Crystals that contain indium: locating a target maximum zone-centre phonon frequency without LO shift

Exercise: which of 11 crystals that contain indium has a maximum zone-centre phonon frequency without LO shift of 307.19 cm⁻¹, within 20.00 cm⁻¹? The maximum zone-centre phonon frequency without LO shift is calculated one candidate at a time with PET-MAD-S 1.6 in UPET. The table lists the mean nearest-neighbour distance of every candidate, taken from earlier calculations.

| candidate | structure | mean nearest-neighbour distance (Å) |
|---|---|---|
| In5As4P | I-4m2 | 2.62 |
| AlGaIn2S4 | I-42m | 2.47 |
| Al3InN4 | P-43m | 1.94 |
| Y2ScInN4 | R3m | 2.35 |
| InAuSn2 | P-3m1 | 2.88 |
| InCu4Ge | P-6m2 | 2.52 |
| In4SbAs2P | P3m1 | 2.63 |
| Sr2InCdHg4 | R-3m | 3.22 |
| InAgAu | half-Heusler | 2.79 |
| Al2In4AsP5 | Pmm2 | 2.48 |
| Ga2InHg3C3 | P-62m | 2.16 |

For crystals that contain indium, earlier results indicate that the maximum zone-centre phonon frequency without LO shift is mostly lower where the mean nearest-neighbour distance is larger. The choice of candidates follows this trend.

We begin with Y2ScInN4 and obtain 613.47 cm⁻¹. The value exceeds the target, so the choice moves to a larger mean nearest-neighbour distance. InAgAu (2.79 Å) gives 130.87 cm⁻¹. A straight line through the last two results puts the target at a mean nearest-neighbour distance of about 2.63 Å. Of the remaining candidates, In4SbAs2P comes nearest (2.63 Å). It gives 303.53 cm⁻¹. At 303.53 cm⁻¹, In4SbAs2P fulfils the condition, and the search is complete after three runs.